Searching crystals that contain niobium for a wanted formation energy

The question was which of 16 crystals that contain niobium had a formation energy of −1.357 eV/atom, within 0.100 eV/atom. We calculated the formation energy one candidate at a time, with r2SCAN in the unnamed plane-wave code.

The volume per atom of every candidate was already known from earlier calculations. Here they are.

```
candidate           structure  volume per atom (Å³)
NbInPb2O6                Amm2                14.530
NbRh                   P4/mmm                15.630
YNbO4                   P-4m2                11.458
TiNb2Al5Co4                Pm                13.663
Nb3Ir                   Pm-3n                17.079
HfTaNb2C4               I-4m2                11.481
NbNiMo2               Heusler                14.959
Ta2NbVN4                 Pmm2                10.290
SrNb2PbO6               I-42m                13.210
NbC                      Cmcm                12.429
NaNbS3                    R3c                21.810
TaNbMo2                  Cmm2                16.712
HfNb3N4                  Imm2                11.098
NaNbO3       cubic perovskite                12.311
TiNbRhMo                F-43m                15.663
NbAl5Pt2               I4/mmm                15.306
```

The choice followed earlier results for crystals that contain niobium. In these, the formation energy was mostly higher where the volume per atom was larger.

We started with TaNbMo2. It gave −0.068 eV/atom. Too high. The next candidate needed a smaller volume per atom. TiNb2Al5Co4 had 13.663 Å³ and gave −0.236 eV/atom. The result was above the target. We chose HfNb3N4, whose volume per atom was smaller at 11.098 Å³. It gave −1.365 eV/atom. This crystal met the target of −1.357 eV/atom. The search ended.